**Tuning the volume per atom of LiH2N (I-4) by biaxial strain in the (110) plane**

This section finds, by PBEsol calculations in Quantum ESPRESSO, the biaxial strain in the (110) plane at which the volume per atom of LiH2N (I-4) comes within 0.030 Å³ of 7.312 Å³. Calculations are available only at -4.5, -3, -1.5 and 0 %.

Starting at -1.5 %, the value obtained is 7.538 Å³.

It is known that stretching a crystal usually gives it more volume. As the value so far is too high, the search continued with -3 %. The result was 7.387 Å³.

The target has not yet been reached in this direction. At -4.5 %, further on, the value is 7.236 Å³.

The search ends without a match. Settings -4.5 % and -3 % are neighbours and their results enclose 7.312 Å³, yet both fall outside the tolerance. Closest: -3 %, 7.387 Å³. Interpolated setting for the target: about -3.7 %.